For ZrTiGe2 (R-3m), we look for the strain along [0001] under uniaxial stress that brings the transverse strain to 0.3 %, allowing a tolerance of 0.1 %. Each run is a calculation with PET-MAD-S 1.6 in UPET 0.3.1. We should keep in mind that runs can only be made at the following settings: -1.6, -0.8, +0.8 and +1.6 %.

At +0.8 %, the starting point, the result is −0.3 %.

The value so far is too low. Since a crystal that is stretched in one direction usually shrinks across it, the next setting should lie on the side this indicates, and so we take −1.6 %, which gives 0.7 %.

From a linear estimate based on the last two runs, the target should lie near −0.64 %. The run at −0.8 %, as close as the settings allow, gives 0.3 %.

The result is close enough to the target of 0.3 %, and no further runs are needed.